This page follows a search among 10 crystals of four elements for a mean nearest-neighbour distance of 3.03 Å, within 0.07 Å. Each candidate gets its own PET-MAD-S 1.6 calculation in UPET.

We start from the mean atomic mass, already known for all candidates:

```
candidate            mean atomic mass (u)
CdHg3Te2S2 (P4/mmm)                   129
WSi2SnO8 (I-4m2)                       41
W2MoS3O6 (Cmmm)                        55
CsLuTeSe (Pmm2)                       129
Cs4Sn3PbI12 (Im-3m)                   131
AgAuB4C4 (P2/m)                        40
GaIn4As3P2 (R3m)                       82
RbK2Au3Sb2 (R3m)                      125
Cs2Ca2SbAs (P4mm)                      90
NaLiB2F8 (Amm2)                        17
```

Earlier results for crystals of four elements suggest a rule of thumb. If the mean atomic mass is higher, the mean nearest-neighbour distance is mostly larger as well, and this steers the search. Our first calculation, for NaLiB2F8, yields 1.53 Å. Too low, so we pick RbK2Au3Sb2, with a higher mean atomic mass of 125 u, and get 3.05 Å. This is the crystal we look for, and no further candidates are needed.